Target volume per atom of Fe2CoNiB2 (Pma2) and the biaxial strain in the (001) plane that yields it

For Fe2CoNiB2 (Pma2), we vary the biaxial strain in the (001) plane until the volume per atom matches 8.885 Å³ within 0.008 Å³. All runs use PET-OMat-S in UPET 0.3.1. The available settings are limited to 0, +0.5, +1 and +1.5 %.

The first run, at +1.5 %, gives 9.037 Å³. The current value is too high. Since stretching a crystal usually gives it more volume, the next run uses +1 % and gives 8.985 Å³. From a straight line through the two most recent runs, the target lies at roughly +0.04 %. At 0 %, the closest available setting, we find 8.883 Å³. This lies within the tolerance of the target, and the search ends here.